This entry searches 8 crystals of space group C2/m for a minimum direct gap of 3.4 eV within 0.1 eV, calculating one candidate at a time by r2SCAN in VASP. For each candidate, the table gives its formation energy from earlier calculations.

```
candidate  formation energy (eV/atom)
Mg2Sb2O7                       -2.039
TiO2                           -3.367
ZrHfGe2O8                      -2.587
LaSc4InN6                      -1.624
Pb2SeS                         -0.674
KHgS                           -0.780
Cd2Pb3Se5                      -0.649
NaCu7O4                        -0.633
```

For crystals of space group C2/m, earlier results show that a smaller minimum direct gap mostly comes with a higher formation energy. This guides my choice among the candidates.

For Mg2Sb2O7, the first candidate, the result is 3.2 eV. The result stays under the target, so the next candidate should have a lower formation energy. For ZrHfGe2O8, with -2.587 eV/atom, I get 2.7 eV. This goes against the rule: ZrHfGe2O8 lies further from the target than before. So formation energy alone does not settle the matter, and I continue. Since the result lies below the target, I choose a candidate with a lower formation energy. It is TiO2 (-3.367 eV/atom), and the result is 3.4 eV. This crystal meets the target of 3.4 eV, so the search ends here.